## Finding the share of Hf replaced by Zr that gives Hf6CN5 (C2/m) a chosen formation energy

The aim here is a formation energy of -1.8540 eV/atom for Hf6CN5 (C2/m), to within 0.0010 eV/atom, by adjusting the share of Hf replaced by Zr. Each trial is a calculation with PET-MAD-S 1.6 in UPET 0.3.1. Only the following settings can be computed: 0, 16.7, 66.7, 83.3 and 100 %.

At 100 %, the starting point, the result is -1.8576 eV/atom. The first run already used a setting at one end of the available range, and its result came out too low. That leaves only settings on one side to try, so the next run uses 66.7 %. It gives -1.8547 eV/atom. The target of -1.8540 eV/atom has now been reached closely enough, and the search finishes after two runs.